# Screening films that contain magnesium for a target electron affinity

This search looked for a crystal among 11 films that contain magnesium whose electron affinity was 4.71 eV to within 0.10 eV. Each candidate was calculated separately with PBEsol in CP2K. Before these calculations, the structures had been relaxed with r2SCAN. The following values of band gap, one per candidate, came from earlier calculations.

| candidate | crystal structure | film | band gap (eV) |
|---|---|---|---|
| MgZnO2(11-20) | R3m | 6.5 Å | 1.860 |
| Li2MgZrO4(100) | I-4m2 | 10.5 Å | 3.064 |
| Sr2MgWO6(100) | I4/m | 8.2 Å | 1.879 |
| MgBi2O6(100) | P4_2/mnm | 7.3 Å | 0.680 |
| MgTaNbO6(100) | P-42_1m | 9.5 Å | 2.825 |
| BaMgC2O6(11-20) | R-3m | 5.0 Å | 3.906 |
| MgZn2O3(010) | Imm2 | 14.5 Å | 1.488 |
| MgHfIn2O6(11-20) | P-3m1 | 5.2 Å | 1.735 |
| Mg3SnPb2Se6(010) | C2/m | 12.4 Å | 0.743 |
| MgZn4S5(11-20) | R3m | 7.8 Å | 2.599 |
| MgCdTe2(11-20) | R3m | 11.4 Å | 1.754 |

Among films that contain magnesium, a larger band gap had mostly gone with a smaller electron affinity in earlier results, and the choice was guided by this.

For the first candidate, MgZnO2(11-20), the calculated electron affinity was 3.72 eV. To bring the value up toward the target, MgZn2O3(010) was taken next for its smaller band gap of 1.488 eV. The result was 4.77 eV. The target was met by MgZn2O3(010), at 4.77 eV, after two runs in total.